# Selecting from crystals that contain tantalum a crystal with a chosen formation energy

We now seek, among 11 crystals that contain tantalum, a crystal with a formation energy of -0.40 eV/atom, allowing 0.10 eV/atom. The formation energy is obtained with PBE in SIESTA for one candidate after another.

What we know in advance is the mean atomic mass of each candidate, shown in the table below.

| candidate | structure | mean atomic mass (u) |
|---|---|---|
| TaNb | CsCl type | 137 |
| TaVN2 | P3m1 | 65 |
| LaYTa2O8 | C2 | 60 |
| Ta5NbN6 | Cm | 90 |
| TaAlPb2O6 | Amm2 | 72 |
| LaScTa2O8 | P2 | 56 |
| TaNbGa6 | C2/m | 87 |
| BaSrTaInO6 | I4/mmm | 62 |
| Lu2TaNbO8 | C2 | 63 |
| Ta2Co3Mo3 | Amm2 | 103 |
| Zr2HfTa3N6 | Pmm2 | 82 |

In earlier results for crystals that contain tantalum, the crystals whose mean atomic mass is higher mostly have a formation energy that is higher. This trend guides the choice.

We begin with LaYTa2O8 and obtain -3.31 eV/atom.

To bring the value up, we move to a higher mean atomic mass and take Ta2Co3Mo3, at 103 u. The calculation gives 0.16 eV/atom.

By a linear estimate the target should lie at a mean atomic mass of about 96 u. No remaining candidate is closer than Ta5NbN6, at 90 u, and its result is -1.38 eV/atom.

After three runs, the search stops here with nothing found. Read together with the rule that guided the choice of candidates, the results place the mean atomic mass of the wanted crystal between 90 u and 103 u. No candidate that remains untried has a mean atomic mass in that interval, and the nearest value obtained was 0.16 eV/atom, for Ta2Co3Mo3.